### A target density among crystals with the rock-salt structure

The question is which of 10 crystals with the rock-salt structure has a density of 7.3 g/cm³, within 0.1 g/cm³. The density is calculated one candidate at a time with PBE+D2 in Quantum ESPRESSO 7.5.

For every candidate, the mean atomic mass is known in advance. It is listed below.

```
candidate,mean atomic mass (u)
CuI,95
AlN,20
NiS,45
MgO,20
ZrN,53
MnS,43
MgTe,76
FeS,44
MgSe,52
MoN,55
```

Earlier results for crystals with the rock-salt structure show that those with a higher mean atomic mass mostly have a higher density. This trend guides the choice of candidates.

The search begins with MoN, which gives a density of 9.0 g/cm³. The target is lower than this result. A candidate with a lower mean atomic mass is therefore chosen. MnS, at 43 u, gives 4.6 g/cm³. The target is estimated at a mean atomic mass of about 50 u by a straight line through the last two points, and MgSe, with 52 u, is the closest remaining choice. It gives 4.2 g/cm³. The result for MgSe moved away from the target, against the rule of thumb. So mean atomic mass is not all that counts. With the result too low, ZrN is chosen for its higher mean atomic mass of 53 u. It returns 7.2 g/cm³. This crystal meets the requirement. The search ends after four runs.